The aim here is a lattice parameter a of 2.7282 Å for BeO (wurtzite), accurate to 0.0020 Å, and the setting to vary is the share of O replaced by P. All runs use r2SCAN in the unnamed code. The calculations are limited to a fixed set of settings, namely 0, 2.78, 4.17 and 6.25 %, and no values in between are available.

We begin at 6.25 % and obtain 2.7398 Å. With the first run at one end of the range and its value too high, there is only one direction left to search. 4.17 % comes next and yields 2.7274 Å. With this the target of 2.7282 Å is reached within the tolerance, and the search ends after two runs. An interpolation between the runs places exactly 2.7282 Å at roughly 4.30 %.